The aim is to find, among 12 crystals that contain lead, a crystal whose Young's modulus is 149 GPa to within 6 GPa. The Young's modulus was computed with MACE-MPA-0 in MACE, one candidate at a time.

For each candidate, the formation energy is already known from earlier calculations, as listed below.

| candidate | formation energy (eV/atom) |
|---|---|
| Mg3PbS4 (Pm-3m) | -1.040 |
| Pb8Te6SeS (P-1) | -0.453 |
| Sr2SnPbO6 (C2/m) | -2.123 |
| CaPt6PbO8 (Pm-3) | -0.918 |
| Mg4SiPbO8 (F-43m) | -2.444 |
| HfRuPb2O6 (P4/mmm) | -1.885 |
| Si4Ge5Pb (R3m) | 0.110 |
| Si2GeSnPbC3 (Pm) | 0.543 |
| SnPb3Te3S (P4/mmm) | -0.374 |
| SiPb6O8 (F-43m) | -1.623 |
| MnCu2PbS4 (I-42m) | -0.363 |
| LiPb (CsCl type) | -0.273 |

In earlier results for crystals that contain lead, the formation energy and the Young's modulus mostly move in opposite directions, so that a higher formation energy goes with a lower Young's modulus. We use this to pick candidates.

Starting with SiPb6O8, we obtain a Young's modulus of 43 GPa.

The result falls short of the target, which points to a crystal with a lower formation energy. For Sr2SnPbO6, with -2.123 eV/atom, the value is 146 GPa.

This crystal satisfies the target of 149 GPa, which ends the search.